A target band gap among crystals of space group I-42d

The target is a band gap of 1.3 eV, within 0.1 eV, and the candidates are 14 crystals of space group I-42d. Calculations with PBEsol in VASP are run for one of them at a time. For each candidate the formation energy is known from earlier calculations, and the values are as follows.

| candidate | formation energy (eV/atom) |
|---|---|
| BeGeN2 | −0.776 |
| InBN2 | −0.404 |
| Al2TeC | −0.150 |
| ScCuTe2 | −0.560 |
| Mg2SnO4 | −2.212 |
| LiPN2 | −0.965 |
| Cd2SeS | −0.587 |
| GaAlSb2 | −0.113 |
| Zn2SnO4 | −1.476 |
| MgZnS2 | −1.104 |
| CsInS2 | −0.941 |
| Mg2TeS | −1.095 |
| CaCN2 | −0.784 |
| Ga2SiS | −0.265 |

In earlier results for crystals of space group I-42d, the formation energy and the band gap mostly move in opposite directions: a higher formation energy tends to come with a smaller band gap. This informs which candidate we take. The search begins with CaCN2, whose band gap turns out to be 3.6 eV. We are above the target, so we move to a higher formation energy and take GaAlSb2 (−0.113 eV/atom). The result is 0.7 eV. The straight line through the two most recent results meets the target at a formation energy near −0.252 eV/atom. So Ga2SiS is next, at −0.265 eV/atom, and it gives 1.3 eV. This is the crystal we were looking for, and the search ends here.